We ask at which biaxial strain in the (001) plane the mean nearest-neighbour distance of LaAlO3 (Imma) reaches 2.031 Å within 0.001 Å, and answer this with MACE-MPA-0+D3(BJ) calculations in MACE 0.3.16. We compute this quantity only at 0, +1.2, +2.4 and +3.6 %.

The first run, at 0 %, gives 2.019 Å. Because stretching a crystal usually moves its atoms apart and the present value is too low, we choose +1.2 % as the next setting. It gives 2.025 Å. The straight line through the two most recent points crosses the target at roughly +2.4 %. Running at +2.4 %, as close as the settings allow, gives 2.031 Å. This run satisfies the tolerance and completes the search.